Finding the biaxial strain in the (001) plane that sets the volume per atom of GaTlBi2 (P4/mmm)

For GaTlBi2 (P4/mmm) we seek the biaxial strain in the (001) plane that brings its volume per atom to 27.58 Å³, allowing a tolerance of 0.01 Å³. The calculations are run with PET-OMAD-S in UPET. The calculations can be carried out only at the following settings: -1, 0, +1 and +2 %.

Starting at +2 %, the result is 27.78 Å³. As the current value is too high and stretching a crystal usually gives it more volume, the search moves to +1 %. This gives 27.72 Å³. Drawing a straight line through the two most recent results, we expect the target near -1.3 %. We therefore run at -1 %, the closest setting to hand, and obtain 27.57 Å³. This lies within the tolerance, so we are finished after three runs.